## Setting the band gap of H4SeC7 (Pbca) by varying the pressure

At which pressure does the band gap of H4SeC7 (Pbca) reach 2.111 eV, within 0.030 eV? Calculations with LDA in VASP answer this. All calculations start from structures that had been relaxed with HSE06+D3. Runs can only be done at 0, 1, 2 and 4 GPa. Nothing in between is available.

At 0 GPa, the first calculation yields 2.626 eV.

With the first run at an extreme setting giving too high a value, there was only one way to go, and 2 GPa was run next, giving 2.328 eV.

The linear estimate from the last two runs puts the target near 3.5 GPa. We run at 4 GPa, the closest setting, and obtain 2.115 eV.

This meets the tolerance, which ends the search after three runs.

All runs from this section appear below in the order of calculation.

| pressure (GPa) | band gap (eV) |
|---|---|
| 0 | 2.626 |
| 2 | 2.328 |
| 4 | 2.115 |